For Cd5SeS4 (Imm2), the share of Cd replaced by Zn was sought at which the lattice parameter a equalled 3.9674 Å to within 0.0200 Å. All runs used PET-MAD-S 1.6 in UPET 0.3.1. The calculations could be set up at 0, 20, 60, 80 and 100 % and at no other settings.

A first calculation at 80 % returned 3.9028 Å.

The result fell short of the target, and a single run did not show which way to go. A second run at 100 % gave 3.8480 Å.

A straight-line estimate through the last two results gave roughly 56 %. Rounded to the nearest available setting, 60 %, this yielded 3.9622 Å.

The result met the target of 3.9674 Å within the tolerance, so no further runs were made.